At what strain along [001] under uniaxial stress does the mean nearest-neighbour distance of YZn (CsCl type) reach 3.0541 Å, within 0.0008 Å? Calculations with PBEsol in the unnamed code answer this. Runs are available only at -3, -1.5, 0, +1.5 and +3 %.

The first run, at 0 %, gives 3.0497 Å.

So far the result is too low. Since stretching a crystal usually moves its atoms apart, the search moves to +1.5 %. The value there is 3.0536 Å.

This is within the tolerance of the target. The search ends.